Screening crystals of space group I2_12_12_1 for a target band gap

Using GPAW with PBE+D3(BJ), the workflow calculates the band gap of 8 crystals of space group I2_12_12_1 one by one until it finds a value of 0.32 eV, within 0.04 eV. Structural relaxation was carried out earlier with PBE, and the relaxed structures served as input for these calculations.

For all candidates the mean atomic mass is known in advance, as the following table shows.

\begin{tabular}{lr}
\hline
candidate & mean atomic mass (u) \\
\hline
ZnSiAsP & 50 \\
AlCuAsBr & 61 \\
GaInAsP & 73 \\
ZnPbAsP & 95 \\
ZnGeAsP & 61 \\
GaCuAsCl & 61 \\
ZnSnAsP & 72 \\
InCuTeS & 85 \\
\hline
\end{tabular}

Earlier results for crystals of space group I2_12_12_1 indicate that a higher mean atomic mass mostly goes with a smaller band gap, and the workflow uses this to choose among the candidates.

For ZnPbAsP, the first crystal calculated, the band gap is 0.00 eV. This is too low, so the next candidate should have a lower mean atomic mass. The choice is InCuTeS, whose mean atomic mass is 85 u, and it gives 0.00 eV. Since the result lies below the target, a crystal with a lower mean atomic mass is taken next: GaInAsP, at 73 u, which gives 0.33 eV. This crystal is therefore the one the search was looking for, and the search ends after three runs.